### Finding the biaxial strain in the (0001) plane at which HfN (NiAs type) reaches a chosen volume per atom

The question is at which biaxial strain in the (0001) plane the volume per atom of HfN (NiAs type) reaches 11.39 Å³, to within 0.06 Å³. We answer it by calculation with PET-MAD-S 1.6 in UPET. The calculations are limited to a fixed set of settings, namely -3, -1.5, 0, +1.5 and +3 %, and no values in between are available.

At +3 %, the starting point, the result is 12.06 Å³. The value so far is too high. Since stretching a crystal usually gives it more volume, the next setting should lie on the side this indicates, and so we take +1.5 %, which gives 11.78 Å³. From a linear estimate based on the last two runs, the target should lie near -0.6 %. The run at 0 %, as close as the settings allow, gives 11.50 Å³. Since the change went the right way but not far enough, the next run is at -1.5 %. It gives 11.22 Å³. So the search stops short. The results for -1.5 % and 0 %, which are adjacent settings, bracket the target of 11.39 Å³, but neither is close enough. Of the two, 0 % comes nearer, at 11.50 Å³. Drawing a straight line between them, the target would be reached at about -0.6 %.